## Finding the share of Sn replaced by Ge that gives YPtSn (half-Heusler) a chosen density

For YPtSn (half-Heusler), we search for the share of Sn replaced by Ge that gives a density of 9.24 g/cm³ within 0.01 g/cm³. The calculations use PBEsol in the unnamed plane-wave code. Calculations are possible at 0, 25, 50, 75 and 100 % and at no intermediate or further settings.

The first run, at 100 %, gives 9.17 g/cm³. A first result below the target at the outermost setting leaves only one direction open. The search therefore turns to 50 % and finds 9.31 g/cm³. Drawing a straight line through the last two results, we expect the target at about 75 %. The nearest setting, 75 %, yields 9.24 g/cm³. This is close enough to the target of 9.24 g/cm³, which ends the search after three runs.